**Search over biaxial strain in the (001) plane for a target maximum zone-centre phonon frequency without LO shift of C (diamond)**

I searched for the biaxial strain in the (001) plane that gave C (diamond) a maximum zone-centre phonon frequency without LO shift of 1255 cm⁻¹ within 4 cm⁻¹, calculating each setting with PBE in SIESTA 5.4.2. I was limited to runs at 0, +1.2, +2.4 and +3.6 %, so no intermediate settings were tried.

Starting at 0 %, I got 1308 cm⁻¹. The result from the first run, made at an end setting, was too high. Because no setting existed past that end, the search could only continue in one direction, and +1.2 % gave 1287 cm⁻¹. Still not far enough, though the direction was right, so I continued to +3.6 %. That gave 1247 cm⁻¹. Since the target fell between the values at +1.2 % and +3.6 %, I tried +2.4 %, which lies in between. That gave 1266 cm⁻¹. The target of 1255 cm⁻¹ could not be reached with the available settings. It sat between the results for the adjacent settings +2.4 % and +3.6 %, neither of which was within the tolerance. +3.6 % was the closer one, at 1247 cm⁻¹, and linear interpolation suggested about +3.1 %.

Below is the full list of runs, in the same order as they were made.

| strain (%) | max. phonon at Γ, no LO shift (cm⁻¹) |
|---|---|
| 0 | 1308 |
| 1.2 | 1287 |
| 3.6 | 1247 |
| 2.4 | 1266 |